For AlN (zinc blende), the share of Al replaced by Sc was sought at which the mean nearest-neighbour distance equalled 2.018 Å to within 0.010 Å. The runs used PET-OMat-S in UPET 0.3.1. The set of settings at which runs could be made was restricted to 0, 25, 50, 75 and 100 %.

At 0 %, the first run gave 1.906 Å. The first run sat at one end of the range of settings and fell short of the target. With settings left on one side only, 25 % was chosen next. It gave 1.946 Å. Following a straight line through the last two points, the target was expected at about 70 %. The next run, at 75 %, gave 2.014 Å. The result lay close enough to the target of 2.018 Å, so the search stopped here.